## Screening films with (001) faces by ionisation energy

The task is to find which of 12 films with (001) faces comes to an ionisation energy of 4.78 eV, allowing 0.20 eV. The candidates are calculated with HSE06 in VASP, one at a time. The crystal structures used here had been relaxed beforehand with a different method, r2SCAN. For each candidate, the band gap has been calculated before, and the values are given in the table below.

| candidate | crystal structure | film | band gap (eV) |
|---|---|---|---|
| PbO2(001) | rutile | 6.8 Å | 1.274 |
| YWN3(001) | C2/c | 5.8 Å | 2.746 |
| PbSe(001) | rock salt | 12.4 Å | 1.544 |
| Cu2S(001) | P4_32_12 | 5.2 Å | 2.243 |
| PbS(001) | rock salt | 14.9 Å | 1.366 |
| KTcO4(001) | I4_1/a | 12.6 Å | 4.778 |
| Ta2CoO6(001) | P4_2/mnm | 4.5 Å | 2.679 |
| GaAs(001) | Pa-3 | 10.4 Å | 1.227 |
| CaC2(001) | I4/mmm | 15.8 Å | 2.876 |
| NaI(001) | rock salt | 12.8 Å | 4.779 |
| SiSn(001) | Pmma | 18.3 Å, H-capped | 0.699 |
| InAs(001) | Pa-3 | 11.1 Å | 0.867 |

Earlier results for films with (001) faces show that those with a larger band gap mostly also have a higher ionisation energy. This was used to guide the choice of candidates.

The search starts with NaI(001), which gives 6.69 eV. This is too high, so the next candidate has a smaller band gap: YWN3(001), with 2.746 eV. It gives 5.92 eV. The value is too high. The next choice is therefore PbSe(001), which has a smaller band gap of 1.544 eV, and its result is 4.80 eV. This matches the target of 4.78 eV within the tolerance, so the search among the crystals ends here.